At which share of Ni replaced by Pt does the maximum atomic spin moment of MnFeNi5Pd (Amm2) reach 3.74 μB, within 0.02 μB? Calculations with PBE in VASP answer this. The accessible settings are limited to 0, 40, 60, 80 and 100 %.

A first run at 0 % yields 3.45 μB.

With the first run at an extreme setting giving too low a value, the search can continue on one side only. It continues with 40 %, which gives 3.61 μB.

A linear estimate from the last two runs puts the target near 73 %. The closest setting available is 80 %, which gives 3.74 μB.

This meets the target within the tolerance, and no further runs are needed.